## Search of crystals of three elements for a wanted refractive index

To find a crystal among 11 crystals of three elements with a refractive index of 1.636 (within 0.060), I calculated candidates one at a time using PBEsol in the unnamed plane-wave code.

Based on earlier calculations, the candidates have the following band gap:

| candidate | band gap (eV) |
|---|---|
| CaTiO3 (cubic perovskite) | 1.89 |
| Al7GaAs8 (P-4m2) | 1.33 |
| AlAuS2 (P3m1) | 1.06 |
| AlAgS2 (I-42d) | 1.82 |
| Ge5SnN8 (I-4) | 1.32 |
| SiGeO4 (C222_1) | 4.33 |
| CaMg3C8 (Immm) | 1.79 |
| Li4PH (I4_1/a) | 1.09 |
| LaAgO2 (P6_3/mmc) | 2.98 |
| PaNa3F8 (I4/mmm) | 4.45 |
| MgGeO3 (R-3) | 3.92 |

Going by earlier results for crystals of three elements, those with a larger band gap mostly have a lower refractive index. This guides which one to try. Starting with Ge5SnN8, the result is 2.488. That is too high, so a crystal with a larger band gap comes next: LaAgO2, whose band gap is 2.98 eV. It gives 2.224. To bring the value down, SiGeO4 is next, as its band gap is larger (4.33 eV). The result is 1.614. This crystal matches 1.636 within tolerance, which ends the search.